**Screening crystals of space group P-6m2 for a chosen formation energy**

We are looking among 12 crystals of space group P-6m2 for one with a formation energy of -0.20 eV/atom, give or take 0.03 eV/atom. Each candidate is calculated separately with HSE06 in the unnamed code.

For all candidates the mean atomic mass is known in advance:

```
candidate  mean atomic mass (u)
LaAlGe                     79.5
Pt3Ru3W2                  157.0
VRuGe                      74.9
TaRuGe                    118.2
Sr2NiCuP2                  59.9
LaZnAl                     77.1
Nb5C2N3                    53.1
InCu6Sn                    76.9
ZrNi6Si4                   50.5
TaNb4C2N3                  61.9
Ta2W3C5                    97.3
NbRuGe                     88.9
```

For crystals of space group P-6m2, earlier results point to a pattern: when the mean atomic mass is higher, the formation energy is mostly higher as well. We choose candidates with that in mind. For TaRuGe, the first candidate, the formation energy is -0.49 eV/atom. Since that is too low, we choose Pt3Ru3W2, with a higher mean atomic mass of 157.0 u, and obtain -0.21 eV/atom. This is the crystal we were after, found after two runs.